Search for a density target among crystals that contain aluminium

The task is to find, among 10 crystals that contain aluminium, one with a density within 0.1 g/cm³ of 3.5 g/cm³. Each candidate requires a separate PET-MAD-S 1.6 calculation in UPET.

For every candidate the mean atomic mass is available in advance:

\begin{tabular}{lrr}
\hline
candidate & structure & mean atomic mass (u) \\
\hline
AlB3N4 & P-43m & 14.4 \\
TiTaAl6 & C2/m & 48.8 \\
TiNbAl6 & Cmmm & 37.8 \\
InAlSb2 & Pmm2 & 96.3 \\
Al3InHg2Se8 & C2 & 87.8 \\
Al2O3 & Pna2\_1 & 20.4 \\
Al3SbN2 & Imm2 & 38.5 \\
AlAsPN & R3m & 36.7 \\
AlAuRu3B7 & Pm & 50.2 \\
AlGaInAs2P & Cc & 65.4 \\
\hline
\end{tabular}

The choice is guided by earlier results for crystals that contain aluminium, in which a higher mean atomic mass was mostly accompanied by a higher density.

Run 1: InAlSb2, 6.3 g/cm³.

Since the value lies above the target, TiTaAl6 is chosen for its lower mean atomic mass of 48.8 u. It yields 5.2 g/cm³.

The value is above the target, which calls for a lower mean atomic mass. AlB3N4, at 14.4 u, gives 3.4 g/cm³.

With this result the crystal matches the target of 3.5 g/cm³ within the tolerance, and the search stops.